## Finding the strain along a shortest lattice vector under uniaxial stress that gives WMoS4 (single layer) a chosen band gap

Let's find the strain along a shortest lattice vector under uniaxial stress at which the band gap of WMoS4 (single layer) hits 1.780 eV, within 0.004 eV. We use GPAW 26.7.0 with PBEsol for each run. The settings we can run are -1.5, -0.75, 0, +0.75 and +1.5 %, and those are the only ones available to us.

Starting at 0 %, we get 1.806 eV. The result is too high, and we need a second point to know which way to move. At −0.75 % we get 1.827 eV.

Putting a straight line through the last two results puts the target at roughly +0.93 %. The closest setting is +0.75 %, and there we get 1.778 eV. That is within the tolerance, and the search stops after three runs.